**Looking through crystals of three elements for a given band gap**

The question is which of 10 crystals of three elements has a band gap of 0.70 eV, within 0.09 eV. We calculate the band gap with PBE in VASP 6.6.1, one candidate at a time.

The table gives the mean atomic mass for each candidate, which we have already.

\begin{tabular}{lrr}
\hline
candidate & structure & mean atomic mass (u) \\
\hline
Te3SeO12 & P-1 & 41 \\
V3Sb3N8 & Pm & 45 \\
LaAl3Hg & I4mm & 84 \\
LaGaIn & P-6m2 & 108 \\
MnFe2Co & Pmmm & 56 \\
CoAuSi2 & Pmc2\_1 & 78 \\
Mg3CdF8 & Pm-3m & 28 \\
GaIn2N3 & I4/mmm & 57 \\
HfSn2N4 & Pm & 67 \\
CaMnF4 & I4/mcm & 29 \\
\hline
\end{tabular}

We can lean on what is known for crystals of three elements. There, those with a higher mean atomic mass have mostly shown a smaller band gap, and this guides the choice.

Let's begin with CoAuSi2. Its band gap is 0.00 eV. Too low. We go to a lower mean atomic mass and take GaIn2N3, whose mean atomic mass is 57 u. That gives 0.00 eV. Since that's too low, we look for a lower mean atomic mass. For Te3SeO12 the mean atomic mass is 41 u, and the result is 0.86 eV. Using a straight line through the two latest results, we'd want a mean atomic mass of about 44 u. Among those left, V3Sb3N8 is nearest at 45 u, and its result is 0.72 eV. Since the result is within the tolerance of the target value, this is the crystal we wanted.